At which strain along [0001] under uniaxial stress does the minimum direct gap of MgZnO2 (R-3m) equal 3.172 eV, within 0.008 eV? The question is answered by revPBE calculations in FLEUR. Before these calculations, the structures had been relaxed with PBEsol. Results may be obtained at -3, -2, -1 and 0 %, but not at intermediate or other settings.

A first calculation at -3 % gives a value of 3.219 eV.

At the limit of the range the value obtained was higher than required. The search therefore moves inward to -2 %, for which the calculation gives 3.168 eV.

This result lies within the tolerance, and the search ended.